# A survey of point defects in crystals that contain indium for a chosen defect formation energy

Calculations with GPAW 26.7.0 at the PBE+D3(BJ) level are applied to 15 point defects in crystals that contain indium, one at a time, to find a crystal whose defect formation energy is 1.947 eV within 0.100 eV. As a starting point, the maximum shift of a host atom of every candidate is available from earlier calculations, and these values are given in the following table.

| candidate | crystal structure | defect | max. shift of a host atom (Å) |
|---|---|---|---|
| GaIn3Te2Se2 | P3m1 | Te vacancy (site 1 of 2), cell of 31 atoms | 0.38 |
| Ga3InTe4 | P3m1 | Te vacancy (site 1 of 4), cell of 31 atoms | 0.38 |
| Ga7InSe8 | P3m1 | In-on-Ga antisite (site 7 of 7), cell of 48 atoms | 0.14 |
| Ga3InSe3S | P3m1 | Se vacancy (site 3 of 3), cell of 31 atoms | 0.19 |
| Ga2In2SeS3 | P3m1 | S-on-Se antisite, +1.5% biaxial strain in the (0001) plane, cell of 32 atoms | 0.02 |
| Ga2In2TeSe3 | P3m1 | In vacancy (next to 1 Ga and 3 Te), cell of 31 atoms | 1.94 |
| Ga5In3Te3Se5 | P3m1 | In-on-Ga antisite (site 2 of 5), cell of 48 atoms | 0.15 |
| Ga3InTeSe3 | P3m1 | Te-on-Ga antisite (site 2 of 3), +2% biaxial strain in the (0001) plane, cell of 32 atoms | 0.97 |
| Ga3InSe2S2 | P3m1 | S-on-Se antisite (next to 3 In), cell of 32 atoms | 0.02 |
| GaInSe2 | R3m | In interstitial, −1.6% biaxial strain in the (0001) plane, cell of 29 atoms | 0.32 |
| GaInTeSe | P3m1 | Se vacancy (next to 3 Ga), cell of 31 atoms | 0.93 |
| GaIn3Se4 | P3m1 | In-on-Ga antisite (site 2 of 2), cell of 48 atoms | 0.15 |
| GaInSeS | P3m1 | In vacancy (next to 1 In and 3 S), cell of 47 atoms | 1.37 |
| GaIn3Se3S | P3m1 | Ga-on-Se antisite (site 1 of 3), cell of 32 atoms | 0.15 |
| Ga3InSe4 | P3m1 | In interstitial, −1% biaxial strain in the (0001) plane, cell of 33 atoms | 0.44 |

Among point defects in crystals that contain indium, earlier results indicate that a larger maximum shift of a host atom mostly goes together with a higher defect formation energy, which served as a guide in selecting the next candidate.

The In vacancy in GaInSeS is taken as the first candidate and yields 2.524 eV. Too high a result leads next to the Te-on-Ga antisite in Ga3InTeSe3, whose maximum shift of a host atom of 0.97 Å is smaller, and the calculation gives 2.215 eV. A straight line through the last two results puts the target at a maximum shift of a host atom of about 0.62 Å. Of the remaining candidates, the In interstitial in Ga3InSe4 comes nearest with 0.44 Å, and it gives 1.974 eV. As this result meets the target within the tolerance, this crystal is the one being looked for, and the search was complete after three runs.